### Minimum direct gap of BaTiO3 (P6_3/mmc) as a function of strain along [1-100] under uniaxial stress

PBE calculations in SIESTA locate the strain along [1-100] under uniaxial stress that gives BaTiO3 (P6_3/mmc) a minimum direct gap of 1.740 eV, within 0.004 eV. The available runs cover -2, -1, 0, +1 and +2 % and no settings in between.

The first run, at 0 %, gives 1.760 eV.

That lies above the target. One run cannot show which way to move, so the next run goes to −1 % and gives 1.781 eV.

A straight line through the last two runs reaches the target at about +1.0 %. The nearest available setting is +1 %, which gives 1.738 eV.

The target is met at +1 %, where the value is 1.738 eV. The search uses three runs.